The question is which biaxial strain in the (001) plane brings the maximum zone-centre phonon frequency without LO shift of Si3Sn2 (Cm) to 460.06 cm⁻¹, within 1.00 cm⁻¹. Calculations with PBEsol in the unnamed plane-wave code answer it. Runs are available only at -1, 0, +1 and +2 %.

The search begins at 0 %, with a result of 468.40 cm⁻¹. Since the value is too high and a single run gives no direction, the next run is at -1 %. Result: 476.33 cm⁻¹.

A straight line through the last two runs reaches the target at about +1.1 %. The nearest available setting, +1 %, gives 460.27 cm⁻¹. The target is 460.06 cm⁻¹, and this result is within tolerance. The search ends after three runs.